We looked for a crystal with a density of 11.72 g/cm³, within 0.10 g/cm³, among 10 crystals of space group P4mm that contain platinum. Each candidate was calculated in turn with PBEsol in VASP.

Before the search, the mean atomic mass of every candidate was available. These values are listed in the table that follows.

| candidate | mean atomic mass (u) |
|---|---|
| MnFe2Co5Pt2 | 85 |
| CoNiPtRu | 103 |
| Co3NiPtRu5 | 94 |
| Fe2Pd3Pt3 | 127 |
| Ni2Pt2SiGe | 101 |
| MnFeNiPt | 91 |
| FeNi3Pt4 | 127 |
| Ni3Pd2Pt3 | 122 |
| CoNi3Pt2Si6 | 66 |
| MnNi4Pd2Pt | 87 |

The selection was guided by earlier results for crystals of space group P4mm that contain platinum, in which the density was mostly higher where the mean atomic mass was higher.

A first calculation, for FeNi3Pt4, gave a density of 16.14 g/cm³.

This was too high, so a crystal with a lower mean atomic mass was taken next: MnNi4Pd2Pt, whose mean atomic mass was 87 u. It gave 11.72 g/cm³.

It was thus the crystal that had been looked for, with a result matching the target of 11.72 g/cm³.